Candidates for a target phonon-limited resistivity at 300 K among crystals of space group P-6m2

Target: a phonon-limited resistivity at 300 K of 6.61 μΩ cm, within 0.60 μΩ cm, among 10 crystals of space group P-6m2. Each candidate is calculated separately with PBEsol in the unnamed plane-wave code. Table: Drude plasma energy of the candidates, from earlier calculations.

| candidate | Drude plasma energy (eV) |
|---|---|
| InAg2Sb | 6.463 |
| Rh3Mo | 6.194 |
| TaMo2CN2 | 4.330 |
| Nb2WCN2 | 2.577 |
| RhRu3 | 7.517 |
| Al3Ag | 8.789 |
| GaAg2Au | 7.073 |
| TiW2CN2 | 2.573 |
| W2MoC3 | 3.635 |
| W2SiC | 4.216 |

The selection uses a trend seen in earlier results for crystals of space group P-6m2: a higher Drude plasma energy mostly comes with a lower phonon-limited resistivity at 300 K. The first candidate is InAg2Sb. Its phonon-limited resistivity at 300 K comes out as 15.12 μΩ cm. Above target, so the next choice is Al3Ag, with a higher Drude plasma energy of 8.789 eV. It yields 6.63 μΩ cm. This meets the target within the tolerance, and the search among the crystals ends here.